Search for a specified minimum direct gap among crystals of space group P3m1

The objective is to find, among 15 crystals of space group P3m1, a crystal whose minimum direct gap is 0.8 eV within 0.1 eV. Each candidate is calculated separately with PBEsol in Quantum ESPRESSO 7.5.

Earlier calculations provide the formation energy for each candidate. These values are given in the following table.

\begin{tabular}{lr}
\hline
candidate & formation energy (eV/atom) \\
\hline
YSc3In4N8 & -0.8837 \\
Y3Al2GaN6 & -1.2030 \\
CdSiCS & 0.0493 \\
AlBAsN & -0.6033 \\
Zn5CdSe6 & -0.6283 \\
InBiS2 & -0.1406 \\
Zn3BeTe4 & -0.3535 \\
Al5In3N8 & -0.8467 \\
Zn2CdSeS2 & -0.6837 \\
AlTlAsP & -0.1095 \\
CaZn2SeS2 & -1.0559 \\
Mg6Cd2Se3S5 & -1.1560 \\
Si3GeO8 & -2.5051 \\
Mg3BeO4 & -2.5883 \\
AlGa7N8 & -0.7180 \\
\hline
\end{tabular}

The selection relies on a trend seen in earlier results for crystals of space group P3m1: those with a higher formation energy mostly have a smaller minimum direct gap.

For Zn2CdSeS2, the first candidate, the calculated minimum direct gap is 1.1 eV.

To lower the result, the next crystal has a higher formation energy: AlBAsN, at -0.6033 eV/atom. Its calculation gives 0.3 eV.

The result lies below the target, so Zn5CdSe6 is taken next because of its lower formation energy of -0.6283 eV/atom. It gives 0.8 eV.

This crystal matches the target of 0.8 eV within the tolerance. The search ends after three runs.